To find which of 13 films with (110) faces that contain tellurium reached an electron affinity of 4.6 eV, within 0.1 eV, candidates were calculated singly with HSE06 in VASP. The structures used here had first been relaxed with PBEsol.

The table below shows the band gap for every candidate, taken from earlier calculations.

| candidate | crystal structure | film | band gap (eV) |
|---|---|---|---|
| BaSrTe2(110) | – | 9 Å, Ba at the surface | 2.26 |
| MgZnTe2(110) | – | 11 Å, Te at the surface | 2.85 |
| Mg5Zn5Te6Se4(110) | – | 11 Å, Se at the surface | 2.61 |
| CaCdTe2(110) | – | 9 Å, Cd at the surface | 0.83 |
| KNaLi2Te2(110) | Pmma | 4.6 Å | 2.81 |
| TiPtSn2Te8(110) | – | 11 Å, Ti at the surface | 0.86 |
| BaTe(110) | rock salt | 14.7 Å | 2.03 |
| Ga2Cu2Te3S(110) | – | 8 Å, S at the surface | 1.81 |
| GaCuTe2(110) | – | 8 Å, Te at the surface | 1.60 |
| Mg5Zn5Te6S4(110) | – | 11 Å, S at the surface | 2.41 |
| ZnCdTe2(110) | I-42d | 6.7 Å | 2.31 |
| GaAgTe2(110) | I-42d | 11.1 Å | 2.03 |
| CaTe(110) | – | 9 Å, Ca at the surface | 2.45 |

The choice of candidates drew on a pattern seen earlier in films with (110) faces that contain tellurium: where the band gap was larger, the electron affinity was mostly smaller.

1. Mg5Zn5Te6S4(110) was calculated first. Its electron affinity came to 3.5 eV.
2. The value was too low, pointing to a smaller band gap. The next candidate, GaCuTe2(110) with 1.60 eV, gave 3.7 eV.
3. With the result too low, the next pick was TiPtSn2Te8(110), whose band gap was smaller at 0.86 eV. It gave 4.5 eV.

With that result, the search had found its crystal after three runs.